We want to find, among 11 crystals of four elements, one with a longitudinal speed of sound of 8.113 km/s (within 0.200 km/s). Each candidate is calculated in turn using MACE-MPA-0 in MACE. Each candidate's mean atomic mass is known beforehand and shown below.

```
candidate	structure	mean atomic mass (u)
Sc3AlGaN5	Cm	30.2
NbCrMo2N4	P-3m1	49.1
MnFe4Ni3Pt2	Pm	84.5
InCdSbS	R3m	95.3
LuAl2GaO6	R3	39.5
Zn5TeSe2S2	Imm2	67.7
Y2BiSbO7	Imma	56.4
HfTaVSi6	P2	64.3
BaSr3I4O2	Cm	94.0
ZnCd2Hg3Te6	P1	138.1
Al2GaInN4	P2/m	36.8
```

For crystals of four elements, earlier results show that those with a higher mean atomic mass mostly have a lower longitudinal speed of sound. That helps decide which candidate to try next. Starting with HfTaVSi6, the calculated longitudinal speed of sound is 6.914 km/s. Too low, so the next choice is LuAl2GaO6, whose mean atomic mass is lower at 39.5 u. The result is 6.944 km/s. This is too low. Going to a lower mean atomic mass leads to Sc3AlGaN5, at 30.2 u, which gives 8.560 km/s. The linear estimate from the last two results is a mean atomic mass of roughly 32.8 u. Al2GaInN4, with 36.8 u, is the closest of those left, and its result is 8.084 km/s. So this is the one, and the search ends after four runs.